At which thickness of a film with (110) faces does the ionisation energy of BP (zinc blende) come to 5.77 eV, within 0.01 eV? We answer this with PBE calculations in Quantum ESPRESSO. We can only run the calculation at 6.4, 11.3, 16.1 and 20.9 Å.

At 11.3 Å, the first run gives 5.55 eV. The value is too low. With a single run we cannot yet tell the direction, so the next run is at 6.4 Å, which gives 5.77 eV. That is inside the tolerance for a target of 5.77 eV, so we stop after two runs.